This search covers 14 indium-doped crystals. The goal is a change in volume per atom of 0.8 % within 0.1 %, and candidates are calculated one after another using SevenNet-0 in SevenNet 0.13.0. The table below lists the distance to the site's neighbours of each candidate, taken from earlier calculations.

\begin{tabular}{lrrr}
\hline
candidate & crystal structure & defect & mean distance to neighbours (Å) \\
\hline
RhSn2 & I4/mcm & In-doped, cell of 24 atoms & 3.258 \\
Al10WMo & P312 & In-doped, cell of 36 atoms & 2.869 \\
ZnO & P4\_2/mnm & In-doped, cell of 32 atoms & 2.125 \\
TiAl6W & C2/m & In-doped, cell of 24 atoms & 2.880 \\
Tl & hcp & In-doped, −1\% biaxial strain in the (0001) plane, cell of 36 atoms & 3.484 \\
Mg6AlSn & P-6m2 & In-doped, cell of 24 atoms & 3.170 \\
Al4Co3Rh & Im-3m & In-doped, cell of 32 atoms & 2.613 \\
NiSi2 & fluorite & In-doped, cell of 24 atoms & 2.476 \\
Mg2SiGeO6 & R3 & In-doped, cell of 40 atoms & 2.141 \\
ZnCr2S4 & spinel & In-doped, cell of 28 atoms & 2.486 \\
MgGeN2 & Pna2\_1 & In-doped, cell of 32 atoms & 2.177 \\
Si5GeN8 & R-3m & In-doped, cell of 56 atoms & 2.074 \\
SiGe & zinc blende & In-doped, cell of 32 atoms & 2.577 \\
BaCd11 & I4\_1/amd & In-doped, cell of 24 atoms & 3.313 \\
\hline
\end{tabular}

For indium-doped crystals, previous results indicate that the change in volume per atom mostly falls as the distance to the site's neighbours rises: a larger distance to the site's neighbours tends to mean a smaller change in volume per atom. The choice of candidate follows this trend.

First up is In-doped ZnCr2S4, with a calculated change in volume per atom of 2.7 %.

To bring the value down toward the target, we try a larger distance to the site's neighbours. In-doped Mg6AlSn, at 3.170 Å, gives 0.8 %.

That result is within the tolerance, so this crystal is the one sought.